Goal of this workflow: among 12 crystals that contain molybdenum, find one whose density is within 0.200 g/cm³ of 9.937 g/cm³. The candidates are calculated one at a time in UPET at the PET-MAD-S 1.6 level.

Each candidate's mean atomic mass is available from the outset and is listed below.

| candidate | mean atomic mass (u) |
|---|---|
| W3MoSi8 (Cmmm) | 72.7 |
| MoN (P6_3/mmc) | 55.0 |
| RhIrMo6 (P-4m2) | 108.9 |
| Re3MoTe4S4 (R3m) | 107.8 |
| Ru3Mo (P-6m2) | 99.8 |
| Mo2N (I4_1/amd) | 68.6 |
| ZrMoSi2 (R-3m) | 60.8 |
| WMoO6 (P4cc) | 47.0 |
| W4MoN5 (P-6m2) | 90.1 |
| KAlMo2O8 (P-3m1) | 32.2 |
| W2Mo2Si5Ge3 (Pm) | 76.5 |
| MoSi2 (P6/mmm) | 50.7 |

The search draws on a trend seen in earlier results for crystals that contain molybdenum: a higher mean atomic mass mostly comes with a higher density. The first candidate is ZrMoSi2, and its density comes out at 5.824 g/cm³. That is too low, so we move to a crystal with a higher mean atomic mass: W4MoN5, at 90.1 u. It gives 14.789 g/cm³. From the last two results, a linear estimate gives a mean atomic mass of about 74.2 u. W3MoSi8, at 72.7 u, is the closest remaining candidate, and the calculation gives 9.065 g/cm³. Drawing a straight line through the two latest results, we expect the target near a mean atomic mass of 75.4 u. The closest remaining candidate is W2Mo2Si5Ge3 (76.5 u), which gives 9.110 g/cm³. This is where the search stops. Judging by the results and the guiding rule, a matching crystal would have a mean atomic mass somewhere between 76.5 u and 90.1 u. Among the candidates not yet tried, none lies there. The closest result so far is 9.110 g/cm³, for W2Mo2Si5Ge3.